Candidates: 11 crystals of space group P4/mmm. Target density: 15.46 g/cm³, within 0.30 g/cm³. Method: LDA in SIESTA, one candidate at a time.

The mean atomic mass of all candidates is already at hand:

```
candidate   mean atomic mass (u)
InCu2Au                      110
Sr2ScTaO6                     50
ZrHfSn2O6                     60
Al5CuWMo                      60
SrAuO2                        79
TaPd                         144
ZrZn4Bi2P2                    93
Ca2MgSbN                      48
Mg4GeSn                       48
Ba2ZrHfO6                     64
Zr2SnPbO6                     60
```

Among crystals of space group P4/mmm, a higher mean atomic mass mostly goes with a higher density. Earlier results show this. The choice of candidate follows it. The opening candidate, Ba2ZrHfO6, yields 7.51 g/cm³. The result is too low. Next is TaPd, with a higher mean atomic mass (144 u). It gives 15.58 g/cm³. This is the crystal sought. The search ends after two runs.